Among 10 crystals of three elements, we look for a Debye temperature of 191.92 K with a tolerance of 10.00 K. The Debye temperature of each candidate is calculated with PET-OMat-S in UPET, one at a time.

The table below lists the mean atomic mass of each candidate, which is already known.

```
candidate              mean atomic mass (u)
ZrHf2V (Imm2)                         124.8
Cd5Se4S (R3m)                          91.0
Ni4PtSi10 (Immm)                       47.4
FeNi2Pt (R-3m)                         92.1
HfVGe2 (R-3m)                          93.7
TaAl6W (Cmmm)                          65.8
ZrPdGe (half-Heusler)                  90.1
LaMg2Co9 (R-3m)                        59.8
Mg3FeS8 (R-3)                          32.1
Al2NiAg (C2/m)                         55.1
```

Among crystals of three elements, a higher mean atomic mass mostly goes with a lower Debye temperature, as earlier results show. We use this to choose among the candidates.

First, Mg3FeS8 is calculated. The result is a Debye temperature of 493.90 K.

Too high. Following the rule of thumb, we pick ZrHf2V, with a higher mean atomic mass of 124.8 u. The result is 181.93 K.

The result lies within the tolerance around the target, which makes this crystal the answer to the search.